Which pressure brings the mean nearest-neighbour distance of Si3GeSnC3 (P3m1) to 1.992 Å, within 0.002 Å? The answer is sought with GFN1-xTB in tblite 0.8.0. Calculations are available only at the following settings: 0, 3, 6, 9 and 12 GPa.

The search begins at 0 GPa, with a result of 2.002 Å. So far the result is too high. It is known that pressure usually brings the atoms closer together. The search therefore continues with 6 GPa and obtains 1.981 Å. The linear estimate from the last two runs is about 2.9 GPa. We take 3 GPa, the nearest setting available, and obtain 1.991 Å. The search is complete, since the result now meets the target of 1.992 Å within the tolerance. It used three runs.